We search among 15 crystals that contain bismuth for one whose minimum direct gap equals 2.170 eV to within 0.080 eV. Each candidate is calculated in turn, using PBE+D3(BJ) in VASP.

The formation energy of every candidate is already known from earlier calculations, as the following table shows.

```
candidate    structure  formation energy (eV/atom)
BiSCl             Pnma                     -0.7862
BiSbSe2Cl2      P2_1/m                     -0.6529
Hg3Bi2S2Cl8       C2/m                     -0.8271
Li2Bi2SO3         Imm2                     -1.2422
AuBiAsI            R3m                      0.0122
Bi4Se5S             Pm                     -0.4051
Bi3SbTe5Se          Cm                     -0.2220
TiZnBi2O6         P4mm                     -1.8365
CuBiPCl           P3m1                     -0.1876
Bi2Te2S            R3m                     -0.2832
LaBiO3            Pmm2                     -2.2504
TaBiBr8           P2/m                     -0.9789
BiSbI3Cl3           P3                     -0.8581
NbBiI8            C2/m                     -0.7088
BiSbBr6             R3                     -0.9047
```

In earlier results for crystals that contain bismuth, a higher formation energy has mostly been accompanied by a smaller minimum direct gap. We use this trend to decide which of the candidates to examine.

Our first calculation is for CuBiPCl, and it returns a minimum direct gap of 1.060 eV. Because the last value is too low, the next candidate should have a lower formation energy. BiSbBr6, at -0.9047 eV/atom, is chosen and yields 2.382 eV. Drawing a straight line through the two latest results, we expect the target near a formation energy of -0.7897 eV/atom. The closest remaining candidate is BiSCl (-0.7862 eV/atom), which yields 1.895 eV. Being below the target, the result points toward a lower formation energy, so we calculate BiSbI3Cl3 (-0.8581 eV/atom) and find 2.184 eV. Because this result meets the target of 2.170 eV within the tolerance, this crystal is the one the search was after.